For ReO3 (ReO3 type), what biaxial strain in the (001) plane gives a volume per atom of 13.996 Å³ within 0.060 Å³? Calculations with PBE, done in SIESTA, will tell us. Keep in mind that the search is limited to the settings -2.4, -1.2, 0, +1.2 and +2.4 %, because runs can only be carried out at these.

We begin at 0 % and obtain 13.527 Å³. The result so far is too low. Since stretching a crystal usually gives it more volume, the next setting should lie on the side that corrects this, so we ran +2.4 %, which gave 14.134 Å³. Since the target falls between what we got at 0 % and at +2.4 %, the next run is at +1.2 %, in between. The result is 13.828 Å³. No available setting gives a result within the tolerance. The neighbouring settings +1.2 % and +2.4 % bracket the target of 13.996 Å³, yet both miss it. Of the two, +2.4 % comes closest, at 14.134 Å³. Interpolating linearly between them, we would expect the target near +1.9 %.